The target is a strain normal to the plane of 0.84 % for SiO2 (Fd-3m), within 0.20 %, and the setting to be found is the biaxial strain in the (110) plane. All runs use PBE in GPAW. Only the settings -2, -1, +1 and +2 % can be used for the calculations.

Starting at +2 %, the calculation gives -1.67 %. The value so far is too low. Since a crystal that is stretched in a plane usually gets thinner across it, the next run moves to -1 %, which gives 0.89 %. With this result inside the tolerance, the search for 0.84 % is complete after two runs.